We want to find, among 11 films that contain silicon, a crystal with an electron affinity of 4.17 eV, allowing 0.08 eV either way. The electron affinity is calculated for one candidate after another with AM05 in SIESTA. The structures used here were relaxed beforehand with PBEsol, another method. The following table collects the band gap of each candidate from earlier calculations.

```
candidate       crystal structure              film  band gap (eV)
Si3Ge2C(11-20)               P3m1             3.6 Å            0.5
SiC(110)              zinc blende  15.4 Å, H-capped            1.5
ZnSiN2(100)                Pna2_1             5.2 Å            2.5
Si3N4(0001)                P6_3/m             4.4 Å            1.2
Lu2Si2O7(110)                C2/m            15.9 Å            4.3
SnGeSiC(11-20)               P3m1             7.4 Å            0.3
CdSiCS(11-20)                P3m1             8.3 Å            0.6
Si3Ge2(001)                  C2/m  10.6 Å, H-capped            1.3
SiSn(010)                      Cm   8.4 Å, H-capped            1.0
MgSiN2(100)                Pna2_1             7.9 Å            2.3
SiGe(110)             zinc blende  17.6 Å, H-capped            0.9
```

For films that contain silicon, earlier results suggest that a larger band gap usually goes with a smaller electron affinity. This helps us decide which candidate to try.

The first candidate is SiGe(110), and its electron affinity comes out as 3.41 eV. We are below the target, so we go to SnGeSiC(11-20), whose band gap of 0.3 eV is smaller. This gives 4.12 eV. This is within the tolerance of the target, so this crystal is the one we were looking for.